Calculations with PET-OMat-S in UPET 0.3.1 were made, one candidate at a time, to find which of 10 germanium vacancies in crystals that contain nitrogen had a defect formation energy of 7.74 eV within 0.20 eV. Values of the outward shift of the neighbours from earlier calculations are given below for all candidates.

| candidate | crystal structure | defect | mean outward shift of neighbours (Å) |
|---|---|---|---|
| SiGeN2O | Cm | Ge vacancy, cell of 29 atoms | −0.033 |
| HfSi3Ge2N8 | C2 | Ge vacancy, cell of 27 atoms | −0.289 |
| Hf3Ge3N8 | Imm2 | Ge vacancy (5-fold site), cell of 27 atoms | 0.564 |
| Ge3N4 | P6_3/m | Ge vacancy, cell of 41 atoms | 0.000 |
| SiGe5N8 | Cc | Ge vacancy (site 3 of 5), cell of 27 atoms | 0.080 |
| ZnGeN2 | R3m | Ge vacancy, cell of 27 atoms | 0.321 |
| Ge3Sn3N8 | R3 | Ge vacancy, cell of 27 atoms | 0.280 |
| CdGeAsN | P3m1 | Ge vacancy, cell of 35 atoms | 0.466 |
| Ge4SN4O | Cm | Ge vacancy (4-fold site), cell of 29 atoms | 0.090 |
| Si3Ge3N8 | R-3m | Ge vacancy (4-fold site), cell of 27 atoms | 0.143 |

The candidates were ordered using earlier results for germanium vacancies in crystals that contain nitrogen: in those, a larger outward shift of the neighbours mostly meant a lower defect formation energy.

The search began with the Ge vacancy in CdGeAsN, which gave 3.76 eV.

Since the value fell short of the target, the Ge vacancy in Ge4SN4O, with its smaller outward shift of the neighbours of 0.090 Å, was taken next, giving 9.32 eV.

Drawing a straight line through the last two results gave an outward shift of the neighbours of about 0.197 Å. The Ge vacancy in Si3Ge3N8, at 0.143 Å, was closest among those left and gave 7.72 eV.

This one fell within the tolerance and was taken as the result of the search for 7.74 eV.